I am looking for a crystal among 14 films that contain gallium whose surface energy is 0.67 J/m², within 0.03 J/m². Each candidate is calculated in turn with PET-OMat-S+D3(BJ) in UPET. For each candidate, the table below lists the mean nearest-neighbour distance from earlier calculations.

| candidate | crystal structure | film | mean nearest-neighbour distance (Å) |
|---|---|---|---|
| AlGa4As5(100) | I-4 | 9.0 Å | 2.50 |
| Ga3SbAsP(100) | Imm2 | 8.1 Å | 2.44 |
| Ga2In3As5(11-20) | R3m | 8.4 Å | 2.53 |
| AlGaS3(001) | C2/m | 13.8 Å | 2.27 |
| Ga2AsP(001) | C2/m | 13.4 Å | 2.40 |
| GaAlP2(100) | P-4m2 | 5.8 Å | 2.34 |
| AlGaO3(11-20) | R3c | 4.9 Å | 1.84 |
| AlGa2In3N6(10-10) | P31m | 10.1 Å | 1.96 |
| GaAlAs2(110) | I-42d | 10.0 Å | 2.45 |
| GaP(11-20) | wurtzite | 7.7 Å | 2.33 |
| GaAs(110) | zinc blende | 4.1 Å | 2.42 |
| AlGa3As2P2(010) | Cm | 3.9 Å | 2.34 |
| Ga6Sb2AsP3(100) | C2 | 6.1 Å | 2.41 |
| Al2Ga2InSb5(11-20) | R3m | 4.4 Å | 2.66 |

Earlier results for films that contain gallium show that those with a larger mean nearest-neighbour distance mostly have a lower surface energy. This guides the choice of the next candidate.

The first candidate is GaAlAs2(110), and its surface energy comes out as 0.89 J/m². Above target. The next choice is Ga2In3As5(11-20), with a larger mean nearest-neighbour distance of 2.53 Å, giving 0.65 J/m². With this, the crystal that meets the target of 0.67 J/m² is found, and the search ends.